### Matching a desired ionisation energy within films with (11-20) faces

Using VASP 6.6.1 at the r2SCAN level, we calculate the ionisation energy of 15 films with (11-20) faces one at a time until a value of 5.29 eV, within 0.05 eV, is found. The geometries used here were obtained from earlier relaxations with PBE.

Previously computed values of the band gap are collected for all candidates in the following table.

```
candidate	crystal structure	film	band gap (eV)
MgPbTeSe(11-20)	R3m	6.4 Å	1.0
Sb(11-20)	R-3m	6.6 Å	0.4
Al2AsP(11-20)	P3m1	7.9 Å	2.1
AlInP2(11-20)	R3m	8.1 Å	1.8
CrAgS2(11-20)	R3m	7.1 Å	0.5
In5As2P3(11-20)	R3m	4.3 Å	2.0
AlB2P3(11-20)	P3m1	8.5 Å	0.7
ZnCdSeS(11-20)	P3m1	4.1 Å	2.9
Li3LaSeC(11-20)	P3m1	10.1 Å	1.2
Si2Ge3Sn(11-20)	P3m1	8.2 Å, H-capped	1.4
AlIn2Sb2As(11-20)	P3m1	4.5 Å	1.6
GaBPN(11-20)	R3m	9.6 Å	1.2
GaInAs2(11-20)	P3m1	8.4 Å	1.4
Al2Ga3P5(11-20)	R3m	7.8 Å	1.6
SiGe5(11-20)	P3m1	8.1 Å, H-capped	1.3
```

The choice of candidates is guided by the observation, from earlier results for films with (11-20) faces, that a larger band gap tends to coincide with a higher ionisation energy.

1. The first candidate, MgPbTeSe(11-20), gives an ionisation energy of 4.82 eV.
2. As this falls short of the target, a crystal with a larger band gap is chosen next: Si2Ge3Sn(11-20), with 1.4 eV, which gives 4.73 eV.
3. With Si2Ge3Sn(11-20), the result diverges from the target despite the rule of thumb, suggesting that factors other than the band gap also play a role. The search goes on. Since the result lies below the target, the next candidate should have a larger band gap. The choice is AlInP2(11-20) (1.8 eV), giving 5.79 eV.
4. The result is above the target, so AlIn2Sb2As(11-20), with a smaller band gap of 1.6 eV, is calculated next and gives 5.30 eV.

This crystal therefore meets the criterion of 5.29 eV, and the search concludes after four runs.